Target: a mean nearest-neighbour distance of 2.229 Å for BeBr2 (Ibam), within 0.010 Å. Variable: share of Br replaced by I. Method: r2SCAN+D3(BJ) in the unnamed plane-wave code. The available settings are limited to 0, 25, 50, 75 and 100 %.

Run 1 at 100 % yields 2.419 Å. Run one sat at the edge of the available settings and came out too high. With one side left to search, 50 % is next. Result: 2.266 Å. The value moved toward the target without reaching it, so the next run goes further, to 25 %. It gives 2.227 Å. The target is 2.229 Å, and this result is within tolerance. The search ends after three runs.